Here we have 14 crystals that contain oxygen, and we look for one with a minimum direct gap of 4.8 eV, within 0.2 eV. The minimum direct gap is calculated for one candidate at a time with mBJ in VASP. Before these calculations, the crystal structures had been relaxed with a different method, PBE.

For every candidate, the mean atomic mass is known in advance:

```
candidate          mean atomic mass (u)
Zr2GeO6 (C2)                      39.01
TiAl2PbO6 (I-42m)                 40.50
TaSn2BiO6 (Pmm2)                  72.33
YAlO3 (I4/mcm)                    32.78
Mg3N2O8 (P2_1/c)                  17.61
ScTaAl2O7 (Cmmm)                  35.62
Mg5ZnO6 (C2/m)                    23.57
SiO2 (Cc)                         20.03
NaReO4 (I4_1/a)                   45.53
SrSn2PbO6 (Amm2)                  62.82
AlGaCu2O4 (P-3m1)                 35.97
SiGe3O8 (P2)                      31.16
HfO2 (Pca2_1)                     70.16
Cd2SO4 (P2/c)                     45.84
```

Earlier results for crystals that contain oxygen show that those with a higher mean atomic mass mostly have a smaller minimum direct gap. We use this to guide our choice. We start with Cd2SO4. Its minimum direct gap comes out as 3.4 eV. That is too low, so next we try a crystal with a lower mean atomic mass: YAlO3, whose mean atomic mass is 32.78 u. It gives 5.0 eV. That is the crystal we wanted. The search ends here.